Which of 9 crystals that contain sulfur has a density of states near the Fermi level of 0.638 states/eV per atom, within 0.020 states/eV per atom? The density of states near the Fermi level is calculated with PBEsol in VASP, one candidate at a time. The calculations used structures previously relaxed with LDA.

Candidates and their mean atomic masses, known in advance:

| candidate | structure | mean atomic mass (u) |
|---|---|---|
| Ru2SN | Pmm2 | 62.05 |
| CsTiSeS | Pmm2 | 72.95 |
| Ru2PS | Pmm2 | 66.29 |
| In2GeS | R3m | 83.58 |
| Hg2TeS | R3m | 140.21 |
| RbTiSeS | Pmm2 | 61.09 |
| KTiSeS | Pmm2 | 49.50 |
| Ru2SbS | Pmm2 | 88.99 |
| TiS | NiAs type | 39.96 |

Earlier results for crystals that contain sulfur show that those with a higher mean atomic mass mostly have a lower density of states near the Fermi level. This trend, which holds for crystals that contain sulfur, was used to guide the choice.

1. For Hg2TeS, taken first, the density of states near the Fermi level is found to be 0.075 states/eV per atom.
2. Below target, hence a candidate with a lower mean atomic mass: Ru2SN (mean atomic mass 62.05 u) gives 0.566 states/eV per atom.
3. Linear estimate: mean atomic mass about 50.59 u. The closest remaining candidate is KTiSeS, at 49.50 u. Result: 0.635 states/eV per atom.

The crystal sought is therefore this one. No further candidates were examined.